B2CS (R3m): lattice parameter c against pressure

Which pressure gives B2CS (R3m) a lattice parameter c of 14.6463 Å, to within 0.0100 Å? Calculations with PET-OMat-S in UPET 0.3.1 are used to find out. Consider only 0, 1.5, 3 and 4.5 GPa, since runs at any other setting are not possible here.

We begin at 0 GPa and obtain 14.8752 Å. The current result is too high. It is known that pressure usually shortens the lattice parameters. The search therefore moves to 1.5 GPa, which gives 14.7703 Å.

A straight line through the last two runs reaches the target at about 3.3 GPa. The nearest available setting is 3 GPa, which gives 14.6418 Å. This meets the target of 14.6463 Å within the tolerance. The search ends after three runs.

All runs are tabulated below in the order performed.

```
pressure (GPa)    c (Å)
0               14.8752
1.5             14.7703
3               14.6418
```